Here we search 11 crystals that contain selenium for a mean nearest-neighbour distance of 2.50 Å, to within 0.02 Å. Each candidate is calculated in turn with PET-MAD-S 1.6, using UPET. Already known for all candidates is the mean atomic mass, listed below.

| candidate | structure | mean atomic mass (u) |
|---|---|---|
| Mg5Cd3Se3S5 | Cm | 53 |
| Sn4Se3S | Pm-3m | 93 |
| KTaCu2Se4 | Ama2 | 83 |
| TeSe | I4/mmm | 103 |
| In4Se3S | Pm-3m | 91 |
| Cd5SeS4 | R3m | 77 |
| Y3SeS2 | Immm | 68 |
| Mg4Te3Se | P-43m | 70 |
| Hg3Te2Se | I-4m2 | 156 |
| Ga2Se3 | Cc | 75 |
| MgSnSeC | R3m | 58 |

Among crystals that contain selenium, a higher mean atomic mass has mostly gone with a larger mean nearest-neighbour distance in earlier results. That is used here to pick candidates. For the first candidate, Y3SeS2, the calculated mean nearest-neighbour distance is 2.77 Å. Too high, so the next pick has a lower mean atomic mass. That is Mg5Cd3Se3S5, at 53 u, and it comes out at 2.49 Å. This crystal meets the target, so the search is done.